**Searching over the pressure for a wanted density of Ni3Cu3Sn2 (R-3m)**

We vary the pressure for Ni3Cu3Sn2 (R-3m). The goal is a density of 9.31 g/cm³, within 0.06 g/cm³. The calculations use PBE in VASP. The runs are limited to 0, 5, 10 and 20 GPa.

The first setting tried is 0 GPa. It yields 9.12 g/cm³.

The last result was too low. The next step follows from the fact that pressure raises the density. We therefore try 5 GPa. The run gives 9.43 g/cm³. No setting meets the tolerance. The neighbouring settings 0 GPa and 5 GPa bracket the target of 9.31 g/cm³. The closest result comes from 5 GPa and is 9.43 g/cm³. A straight line between the two results gives about 3.1 GPa for the target.